In2AsP (R3m): uniaxial stress as a function of strain along [0001] under uniaxial stress

A search was made for the strain along [0001] under uniaxial stress that brought the uniaxial stress of In2AsP (R3m) to 1.1 GPa, within 0.1 GPa, using calculations with r2SCAN in VASP. Runs were possible only at the following settings: -1, -0.5, +0.5 and +1 %.

The initial setting was +0.5 %, for which 0.5 GPa was obtained. The current value was too low, and because more stretching needs more tensile stress, the search turned to the side this implied. At +1 % the result was 1.0 GPa. This value satisfied the tolerance set for the target, and the search finished after two runs in total.